For Ni2Rh3Ru (C2/m), a volume per atom of 13.20 Å³ is wanted, with a tolerance of 0.03 Å³. The share of Rh replaced by Pt is changed from run to run, and the volume per atom is calculated each time with SevenNet-0 in SevenNet. Calculations can be run only at the following settings: 0, 33.3, 66.7 and 100 %.

First, the calculation is run at 100 %, giving 13.82 Å³. A value that is too high was found at the first setting, which lies at the edge of the available range. All remaining candidates are on one side of it. 33.3 % is therefore chosen, and the result is 13.32 Å³. The direction of the last step was correct, but a larger change is needed. The calculation is therefore repeated at 0 %, and 13.18 Å³ is found. The target is therefore met within the tolerance, and the search ends here after three runs.